My aim was to find the strain along [001] under uniaxial stress for which the minimum direct gap of LiF (rock salt) comes to 11.22 eV with an accuracy of 0.01 eV. I did this with HSE06@PBE in GPAW. The atomic positions and cell shapes come from a relaxation that I had done before with PBEsol. I could only run the calculations at 0, +1, +2 and +3 %.

The first calculation was at 0 %, and the result was 11.44 eV.

Since I had started at one end of the range and the result was too high, I could only move in one direction. I chose +1 % next, and it gave 11.38 eV.

The straight line through the two most recent points meets the target at about +3.7 %, so I chose +3 % as the nearest possible setting. This gave 11.22 eV.

Because this result is within the tolerance of the target, I did not need any further runs.